### Locating a target effective hole mass among crystals of three elements

Calculations with PBE in GPAW, one candidate at a time, are to find which of 11 crystals of three elements has an effective hole mass of 0.244 mₑ within 0.050 mₑ.

The following table gives, for each candidate, the band gap obtained in earlier calculations.

| candidate | band gap (eV) |
|---|---|
| Li2HCl (P4/mbm) | 2.84 |
| Si3SnC4 (P-43m) | 1.74 |
| Y2InN3 (I4/mmm) | 0.83 |
| Ge4SnTe5 (Cm) | 0.43 |
| Ge5Te4S (Cm) | 0.58 |
| LuNbO4 (Cmmm) | 2.27 |
| Zr3HfS8 (Amm2) | 0.86 |
| LiAuTe (Fddd) | 1.26 |
| SiPSe3 (P2_1/c) | 1.32 |
| Zn4TeSe3 (P3m1) | 0.46 |
| ScAlN2 (R-3m) | 0.79 |

For crystals of three elements, earlier results show that a larger band gap mostly goes with a larger effective hole mass, and this guides the choice.

Starting with Si3SnC4, the result is 0.598 mₑ.

Since the result lies above the target, the next candidate should have a smaller band gap. The choice is SiPSe3 (1.32 eV), giving 1.476 mₑ.

Against expectation from the band gap, the result for SiPSe3 lies further from the target. Further candidates follow. Since the result is too high, Ge4SnTe5 is taken next, with its smaller band gap of 0.43 eV. It gives 0.171 mₑ.

A straight line through the last two results puts the target at a band gap of about 0.48 eV. Of the crystals left, Zn4TeSe3 comes nearest, at 0.46 eV, and gives 0.245 mₑ.

This is the crystal in question, and no further candidates need be examined.